This section identifies which of 14 crystals of space group Immm has a minimum direct gap of 1.844 eV, within 0.300 eV. The minimum direct gap is calculated for one candidate at a time with PBEsol in FLEUR.

The mean atomic mass of each candidate is already known and is listed below.

| candidate | mean atomic mass (u) |
|---|---|
| Ca2MgF6 | 24 |
| Mg3Zn2O5 | 28 |
| K2PdO2 | 43 |
| Hf3SiO8 | 58 |
| Mg2SnS3 | 44 |
| K2PdSe2 | 69 |
| Al2GaN3 | 28 |
| Sr2CaF6 | 37 |
| Mg2SnSe3 | 67 |
| K2ZnO2 | 35 |
| Sc2InN3 | 41 |
| Hf2TiO6 | 56 |
| Pb3Se2S | 135 |
| GaIn2N3 | 57 |

The choice of candidates rests on a trend seen in earlier results for crystals of space group Immm, where a higher mean atomic mass mostly comes with a smaller minimum direct gap. Calculated first, GaIn2N3 has a minimum direct gap of 0.414 eV. The value lies below the target. The search therefore moves to Sr2CaF6, with a lower mean atomic mass of 37 u, and obtains 7.016 eV. Following a straight line through the two most recent results leads to a mean atomic mass near 53 u. The next candidate is therefore Hf2TiO6, at 56 u, giving 1.665 eV. This crystal thus meets the target of 1.844 eV within the tolerance and ends the search after three runs.